# Which biaxial strain in the (001) plane gives LaAlO3 (cubic perovskite) the wanted mean nearest-neighbour distance

At which biaxial strain in the (001) plane does the mean nearest-neighbour distance of LaAlO3 (cubic perovskite) reach 2.0277 Å, within 0.0020 Å? We answer this with r2SCAN calculations in GPAW. The calculations can be set up for the following settings and no others: -2, -1, 0, +1 and +2 %.

A first run at 0 % returns 2.0540 Å. So far the result is too high. We know that stretching a crystal usually moves its atoms apart. This points to -2 % as the next setting, which gives 2.0265 Å.

This meets the target of 2.0277 Å within the tolerance, and the search stops. Between the runs, the value of 2.0277 Å itself is reached at roughly -1.91 %.